We search among 13 crystals that contain lithium for one whose band gap equals 3.0 eV to within 0.1 eV. Each candidate is calculated in turn, using revPBE in SIESTA.

From earlier calculations, we know the formation energy of each candidate. The values are collected in the table below.

```
candidate          formation energy (eV/atom)
Na2Li2SeS3 (P3m1)                     -0.8758
Na2LiSbO4 (P-6m2)                     -1.1686
Li2HfWO6 (P4/m)                       -2.4825
Li2NbSbO6 (R3)                        -1.9195
LiBiO3 (R-3)                          -1.0034
LiTaO3 (R-3c)                         -2.6353
LiCd3 (P6_3/mmc)                      -0.2020
LiY3Zn2Pd2 (R-3m)                     -0.3602
LiY3Cd2Pd2 (R-3m)                     -0.3182
LiZn (CsCl type)                      -0.1353
NaLiS2 (P3m1)                         -0.8799
LiTaO3 (R-3)                          -2.6253
LiNbO3 (R-3c)                         -2.4750
```

Earlier results for crystals that contain lithium show that those with a higher formation energy mostly have a smaller band gap. This trend guides the choice of which candidate to try next.

We start with Na2LiSbO4, for which the calculation gives 0.0 eV. Because the last value is too low, the next candidate should have a lower formation energy. LiTaO3 (R-3c), at -2.6353 eV/atom, is chosen and yields 3.1 eV. Because this result meets the target of 3.0 eV within the tolerance, this crystal is the one the search was after.